ZrHfW4 (F-43m): reaching a target volume per atom by varying the biaxial strain in the (001) plane

The aim is a volume per atom of 19.175 Å³ for ZrHfW4 (F-43m), within 0.040 Å³, by changing the biaxial strain in the (001) plane. Each setting was calculated with MACE-MPA-0, using MACE 0.3.16. One thing to be aware of is that the setting cannot be varied freely. Runs are possible at 0, +1.5, +3 and +4.5 % and at no other values.

At 0 %, the starting point, the result is 18.663 Å³. The current result is too low, and stretching a crystal usually gives it more volume. Putting those two together, the next setting to try was +1.5 %. It gave 18.916 Å³. A linear estimate from the last two runs suggests +3.0 %. I ran the nearest available setting, +3 %, and got 19.180 Å³. This is close enough to the target of 19.175 Å³, and the search ends after three runs.